This memo reports a search for the biaxial strain in the (001) plane at which CsKH2F4 (I422) has a mean nearest-neighbour distance of 1.5978 Å, to within 0.0007 Å. All runs use PBEsol in VASP. Only the following settings can be checked: 0, +0.8, +1.6 and +2.4 %.

The first run, at 0 %, gives 1.5958 Å. So far the value is too low, and stretching a crystal usually moves its atoms apart. On that basis +1.6 % is next. Outcome: 1.6024 Å. The next setting comes from a straight line through the last two runs, which hits the target at roughly +0.48 %. Nearest available is +0.8 %, with 1.5991 Å. Between 0 % and +0.8 %, which are adjacent settings, the results straddle the target of 1.5978 Å. Neither falls within tolerance, so the search stops with no setting found. +0.8 % comes closest with 1.5991 Å, and a straight line between the two results gives roughly +0.48 %.

For reference, the runs are tabulated here in the sequence in which they were carried out.

```
strain (%)  mean nearest-neighbour distance (Å)
0                                        1.5958
1.6                                      1.6024
0.8                                      1.5991
```